**Finding the pressure that gives Si (P6_3/mmc) a target band gap**

We want to find the pressure at which Si (P6_3/mmc) has a band gap of 0.26 eV, to within 0.01 eV, using WC in PySCF 2.15.1. Structure relaxation was done separately with PBEsol before the calculations shown here. The calculations can only be carried out at 0, 2, 4 and 8 GPa, so the answer has to come from among these settings.

At 0 GPa, the first calculation yields 0.35 eV.

Since the extreme setting we began with gave a value that was too high, the search could only proceed in one direction. Running 2 GPa next gave 0.30 eV.

Fitting a straight line through the two most recent results gives about 3.6 GPa, and the nearest setting, 4 GPa, yields 0.26 eV.

This meets the tolerance, and the search is finished.